Candidates: 10 crystals that contain nickel. Wanted: a Debye temperature of 435 K, tolerance 8 K. The Debye temperature is computed candidate by candidate with PET-OMat-S in UPET.

Each candidate's mean atomic mass is known in advance:

| candidate | structure | mean atomic mass (u) |
|---|---|---|
| Mn2NiAuSb2 | R3m | 102 |
| MnNiPdPt | Pmmm | 104 |
| NiPdIrSi6 | Imm2 | 58 |
| CoNiRuSi6 | Imm2 | 43 |
| Ba2NiB6O12 | R-3 | 28 |
| HfNiN2 | I4_1/amd | 66 |
| TiAl4CoNi2 | Pm | 42 |
| TiNiPt | Imm2 | 101 |
| Al3NiRu | I4mm | 48 |
| Y2MgNiAu | Cmmm | 92 |

Known trend for crystals that contain nickel: as mean atomic mass rises, Debye temperature mostly falls. The choice of candidates follows this. Starting candidate: HfNiN2, with 377 K. The result is below the target. CoNiRuSi6 has a lower mean atomic mass (43 u) and is tried next. It gives 406 K. Too low. So the next pick has a lower mean atomic mass. Ba2NiB6O12, with 28 u, gives 433 K. This is the crystal that was looked for. The search ends here.